This section searches for the share of Al replaced by Sc that brings the maximum zone-centre vibration frequency of AlN (P4_2/mnm) to 795.4 cm⁻¹, to within 9.0 cm⁻¹, using LDA calculations in CP2K. Only the settings 0, 25, 50, 75 and 100 % are available for runs.

Starting at 100 %, the calculation gives 655.3 cm⁻¹. The first run used a setting at one end of the available range, and its result was too low. Only settings on one side of it remain, so the next run uses 75 %, which gives 728.3 cm⁻¹. A straight line through the last two runs reaches the target at about 52 %. The nearest available setting is 50 %, which gives 791.5 cm⁻¹. This meets the target of 795.4 cm⁻¹ within the tolerance, and no further runs are needed.